### Matching the mean nearest-neighbour distance of YAlO3 (P6_3/mmc) to a goal through the strain along [1-100] under uniaxial stress

The question here is at which strain along [1-100] under uniaxial stress the mean nearest-neighbour distance of YAlO3 (P6_3/mmc) reaches 1.9318 Å, within 0.0005 Å. We answer it with MACE-MPA-0+D3(BJ) calculations in MACE 0.3.16. The available settings are limited to -2.4, -1.6, -0.8 and 0 %.

The first calculation is done at -2.4 %. It comes out at 1.9283 Å. Our current value is too low, and stretching a crystal usually moves its atoms apart. The search therefore moves to -1.6 %, which gives 1.9307 Å. The last step went the right way but not far enough, so we go on to -0.8 %. It gives 1.9333 Å. No setting reaches the target. The settings -1.6 % and -0.8 % are neighbours, and the target of 1.9318 Å lies between their results, but neither result is within the tolerance. The closer one is -1.6 %, with 1.9307 Å. A straight line between the two results would reach the target at about -1.26 %.